Step by step: reaching a chosen density in Cs2PtI6 (Fm-3m) by changing the biaxial strain in the (111) plane

Using r2SCAN in VASP 6.6.1, we calculate the density of Cs2PtI6 (Fm-3m) at several settings of the biaxial strain in the (111) plane, looking for the one that gives 5.13 g/cm³ within 0.01 g/cm³. Runs are available at -0.75, 0, +0.75 and +1.5 % and at no other settings.

The first run, at -0.75 %, gives 5.30 g/cm³. A value that is too high can be corrected with some basic physics: stretching a crystal usually lowers its density. So we move to +0.75 %. This gives 5.19 g/cm³.

The straight line through our last two points crosses the target near +1.57 %. Running at +1.5 %, the closest setting, gives 5.13 g/cm³. This lies within the tolerance, so we are done.